We want to find the share of C replaced by N at which HfC (rock salt) has a density of 13.574 g/cm³, give or take 0.060 g/cm³. The runs use PBEsol in Quantum ESPRESSO. You can choose from 0, 25, 50, 75 and 100 %. Other settings cannot be run.

At 25 %, the first calculation comes out at 13.187 g/cm³. This is too low. To find out which way the value moves, we make a second run at 75 % and get 13.760 g/cm³.

From the last two runs, a linear estimate lands at about 59 %. The closest setting we have is 50 %. There the value is 13.470 g/cm³. No available setting meets the target. Neighbouring settings 50 % and 75 % bracket 13.574 g/cm³, yet both results fall outside the tolerance. Of the two, 50 % comes closest at 13.470 g/cm³, and linear interpolation puts the target near 59 %.